Calculations with MACE-MPA-0 in MACE are used to find the biaxial strain in the (0001) plane at which GeC (R-3m) has a density of 5.26 g/cm³, to within 0.02 g/cm³. Calculations are available for -2.4, -1.2, 0, +1.2 and +2.4 % only.

Starting at 0 %, a value of 5.46 g/cm³ is obtained.

The result is too high, and stretching a crystal usually lowers its density. The next setting is therefore +2.4 %, for which 5.26 g/cm³ is obtained. The target of 5.26 g/cm³ is met within the tolerance, and the search is stopped.